Goal: find the biaxial strain in the (100) plane at which the minimum direct gap of Al2GaInO6 (Cm) reaches 3.0 eV, within 0.1 eV. Calculations with PBEsol in VASP are used to answer this. Only 0, +1.5, +3 and +4.5 % are available as settings for the runs.

A first run is made at +1.5 % and gives 2.8 eV. This falls short of the target, but a single result does not fix the direction, so the second calculation is placed at +3 %. It comes out at 2.7 eV. Since the value moved the wrong way, 0 %, on the other side, is tried next and gives 3.0 eV. Close enough to 3.0 eV. Done after three runs.